Sought: the strain along [100] under uniaxial stress at which TiNbO4 (Cmmm) has a mean nearest-neighbour distance of 1.971 Å, within 0.001 Å. Calculations with PET-MAD-S 1.6 in UPET 0.3.1. Calculations can be run at -2.25, -1.5, -0.75 and 0 % and at no other settings.

At 0 %: 1.981 Å.

Current value: too high. Because stretching a crystal usually moves its atoms apart, the search moves to -1.5 % and obtains 1.971 Å. That matches 1.971 Å within tolerance, and the search stops here, after two runs.